Screening crystals that contain indium for a specified band gap

Out of 12 crystals that contain indium, the search looks for one with a band gap of 1.438 eV ± 0.100 eV. Each candidate is calculated in turn with r2SCAN in GPAW. All calculations start from structures previously relaxed with PBEsol. The mean atomic mass of each candidate is already known and is listed below.

| candidate | structure | mean atomic mass (u) |
|---|---|---|
| InCuAu | half-Heusler | 125 |
| In2AsP | P-4m2 | 84 |
| NaInTe2 | I4/mcm | 98 |
| ZnIn2O4 | spinel | 51 |
| NbInS2 | P-6m2 | 68 |
| Ga4InAs4P | I-4 | 72 |
| InPS4 | I-4 | 46 |
| GaInO3 | R-3 | 47 |
| Na3InF6 | Fm-3m | 30 |
| InAgSe2 | P3m1 | 95 |
| Al2In2SbP3 | Cmm2 | 62 |
| Sc2InN3 | P-3m1 | 41 |

The choice of candidate is guided by earlier results for crystals that contain indium: where the mean atomic mass is higher, the band gap is mostly smaller.

The first calculation, for Ga4InAs4P, yields 1.070 eV. Since the result is below target, NbInS2 is chosen for its lower mean atomic mass of 68 u. It gives 0.000 eV. The result for NbInS2 does not follow the rule of thumb and lies further from the target. The mean atomic mass alone is thus an incomplete guide. Since the result is below target, Sc2InN3 is chosen for its lower mean atomic mass of 41 u. It gives 1.440 eV. This crystal is the one that was sought, and the search ends here.